This protocol describes a search for the pressure at which the volume per atom of TaVCo6 (P-6m2) equals 11.33 Å³ within 0.02 Å³. All runs use SevenNet-l3i5 in SevenNet. Keep in mind that calculations are possible at 0, 4, 8 and 12 GPa and at no other settings.

The starting point is 12 GPa, with a result of 11.01 Å³. Known from physics: pressure lowers the volume per atom. With the current value too low, the search moves to 8 GPa and obtains 11.16 Å³.

The last two runs, joined by a straight line, point to roughly 3.5 GPa. At 4 GPa, the nearest setting available, the result is 11.32 Å³. This lies within the tolerance around the target of 11.33 Å³, so the search ends after three runs.